### Dependence of the lattice parameter c of TaAsTe4 (Cmmm) on pressure

At what pressure does the lattice parameter c of TaAsTe4 (Cmmm) come to 3.9848 Å, within 0.0030 Å? Calculations with PBE in CP2K 2026.2 answer this. Values exist only at 0, 0.5, 1 and 2 GPa, with no intermediate settings.

Run one, at 0 GPa, gives 4.0149 Å. The value so far is too high. Since pressure usually shortens the lattice parameters, the next run uses 1 GPa, which gives 3.9864 Å. This meets the target within the tolerance and concludes the search.